Screening of crystals of space group P1 for a specified band gap

To determine which of 15 crystals of space group P1 has a band gap of 2.5 eV (tolerance 0.1 eV), successive PBEsol calculations were performed in Quantum ESPRESSO 7.5, one candidate at a time. Values of formation energy for each candidate, taken from earlier calculations, are listed below.

```
candidate       formation energy (eV/atom)
Mg3ZnSi4N8                           -1.21
Ru3OsGeSn3                            0.01
BaSrCd2As4O14                        -1.67
Na6Li2HfO6                           -1.89
HfSiGeO6                             -2.62
Mg3ZnSi4As8                          -0.24
Mg2Ag4Ge2Te7S                        -0.23
GaIn5As2P4                           -0.22
Al4In6SbAs8P                         -0.26
In10Sb3As6P                          -0.15
Y2TaNbO8                             -3.24
Sc3Ga4InN8                           -0.91
Zn3Al6In                              0.08
Li4C2S5O                             -0.73
Al6Ga4In2As3P9                       -0.41
```

Earlier data for crystals of space group P1 suggest that the formation energy and the band gap vary in opposite directions: where the formation energy is higher, the band gap is mostly smaller. The choice of candidates followed this pattern.

We began with Na6Li2HfO6, for which the band gap was calculated to be 2.9 eV. Since the value was too high, BaSrCd2As4O14 was calculated next, its formation energy of -1.67 eV/atom being higher. The result was 2.6 eV. This crystal thus satisfies the target of 2.5 eV and concludes the search.